The task is to find the strain along [0001] under uniaxial stress that brings the density of LaInO3 (R-3c) to 6.871 g/cm³, within 0.008 g/cm³. Each run uses MACE-MPA-0 in MACE. Runs are possible at -2, -1, 0, +1 and +2 % only.

At 0 %, the first calculation gives 6.954 g/cm³. The value so far is too high. Since stretching a crystal usually lowers its density, the search moves to +1 %, which gives 6.914 g/cm³.

A linear estimate from the last two runs puts the target near +2.1 %. The run at +2 %, the closest setting available, gives 6.875 g/cm³. This result is close enough to 6.871 g/cm³, and the search ends after three runs.

All runs appear below in the sequence in which they were carried out.

| strain (%) | density (g/cm³) |
|---|---|
| 0 | 6.954 |
| 1 | 6.914 |
| 2 | 6.875 |